We determine the strain along [100] under uniaxial stress at which the density of Si3Ge5 (Cm) reaches 4.181 g/cm³ to within 0.006 g/cm³, using Tersoff calculations in LAMMPS 22 Jul 2025. No settings other than 0, +1.5, +3 and +4.5 % were included in the calculations.

The first calculation, at +3 %, gives 4.218 g/cm³. The present value is too high. Because stretching a crystal usually lowers its density, the appropriate next setting is +4.5 %, and this yields 4.178 g/cm³. Agreement with 4.181 g/cm³ is thus achieved within the tolerance, concluding the search after two runs. The interpolated setting for exactly 4.181 g/cm³ is approximately +4.39 %.